A density of 7.227 g/cm³, within 0.009 g/cm³, was sought for Ce2CdHgO6 (R32) by varying the biaxial strain in the (11-20) plane. All runs were performed with CHGNet 0.3.0+D3(BJ) in the chgnet package. Runs are restricted to the settings 0, +1.2, +2.4 and +3.6 %.

A first run was made at 0 % and gave 7.417 g/cm³.

The result up to this point was too high. This, together with the fact that stretching a crystal usually lowers its density, led to +1.2 % being calculated next, and 7.347 g/cm³ was obtained.

According to a straight line through the two latest results, the target lies at about +3.3 %. At +3.6 %, the nearest possible setting, 7.232 g/cm³ was obtained.

This lies within the tolerance, and the search was ended after three runs.

The runs described above are listed in the following table in the order in which they were performed.

| strain (%) | density (g/cm³) |
|---|---|
| 0 | 7.417 |
| 1.2 | 7.347 |
| 3.6 | 7.232 |